**Tuning the mean nearest-neighbour distance of SiGeN2O (P2_1) by biaxial strain in the (100) plane**

SiGeN2O (P2_1), mean nearest-neighbour distance. Want 1.701 Å, within 0.001 Å. Will scan biaxial strain in the (100) plane. PBEsol calculations in VASP. We can compute at -1, 0, +1 and +2 % and at no other settings.

Started at +2 %. Result: 1.705 Å. 0 % is next, because stretching a crystal usually moves its atoms apart and the value so far is too high. It gives 1.699 Å. From a straight line through the last two results: about +0.7 %. Nearest setting, +1 %, gives 1.702 Å. Close enough to 1.701 Å. Search done after three runs.